Here the question is which of 15 crystals of space group R3m reaches a Debye temperature of 688.09 K, within 10.00 K. The candidates are calculated with PBEsol in the unnamed code, one at a time. The following table lists the candidates together with their mean atomic mass, which is already known.

| candidate | mean atomic mass (u) |
|---|---|
| ZnCdO2 | 52.4 |
| Zn5Cd2Se7 | 78.9 |
| Hg2TeSe | 151.9 |
| GaIn3N4 | 58.8 |
| ZnAlSbTe | 85.4 |
| Ga4In3Sb7 | 105.4 |
| V2Ru3Ge2 | 78.6 |
| YSc3InN5 | 40.9 |
| Cd2SbCl | 95.5 |
| Zn3Hg2SeS4 | 80.5 |
| Al7As6P | 47.8 |
| CuGeAsSe | 72.5 |
| LaSbO3 | 61.7 |
| CuAgSn | 96.7 |
| AlGa4As5 | 68.0 |

In earlier results for crystals of space group R3m, the mean atomic mass and the Debye temperature have mostly moved in opposite directions, so that a higher mean atomic mass usually means a lower Debye temperature. We follow this pattern when choosing the next candidate. First we calculate Ga4In3Sb7 and obtain 218.89 K. That is too low, so the next candidate should have a lower mean atomic mass: YSc3InN5, at 40.9 u. It gives 685.84 K. This crystal therefore meets the target, and the search stops after two runs.